**Crystals of four elements: screening by effective hole mass**

Candidates are 11 crystals of four elements. Want effective hole mass at 0.32 mₑ, within 0.08 mₑ. LDA in VASP, one at a time. Before these runs, all structures were relaxed with PBE. Below is the band gap for every candidate, taken from earlier calculations.

\begin{tabular}{lrr}
\hline
candidate & structure & band gap (eV) \\
\hline
HfSiN2O & Cm & 2.921 \\
Al12SbAs9P2 & Pm & 1.184 \\
Ta2SbAsO8 & Pnn2 & 2.784 \\
ZrHfSi2O8 & Cmm2 & 2.730 \\
Zn2SiSnN4 & Pc & 1.230 \\
Al2GaB3P6 & Cm & 0.468 \\
TiSiN2O & Cm & 1.944 \\
NbAlPb2O6 & Pmm2 & 1.776 \\
K2SrSnCl6 & P4/mmm & 1.583 \\
ZrSiN2O & Cm & 2.623 \\
ScInSi2O7 & C2 & 3.332 \\
\hline
\end{tabular}

For crystals of four elements, a larger band gap mostly goes with a larger effective hole mass. That is from earlier results. We use it to pick the next candidate.

NbAlPb2O6 first. Result: 0.50 mₑ.

Too high. Next comes Zn2SiSnN4, whose band gap is smaller at 1.230 eV. Its result is 0.53 mₑ.

Zn2SiSnN4 breaks the trend. Cannot rely on band gap alone. Search goes on. Over target, so smaller band gap next. Candidate Al12SbAs9P2, band gap 1.184 eV. Result: 0.25 mₑ.

The crystal we looked for is found. The search ends.